Here the goal is a minimum direct gap of 3.653 eV for AlN (zinc blende), within 0.020 eV, and the setting to vary is biaxial strain in the (111) plane. All runs use PBE in ABINIT 10.8.3. Settings other than 0, +0.75, +1.5 and +2.25 % could not be run, so only those values are covered.

A first run at 0 % yields 3.994 eV. With the first run at the end of the range already too high, the search could only move one way. Running +1.5 % gave 3.666 eV. Close enough: the result is within tolerance, and two runs were needed in total.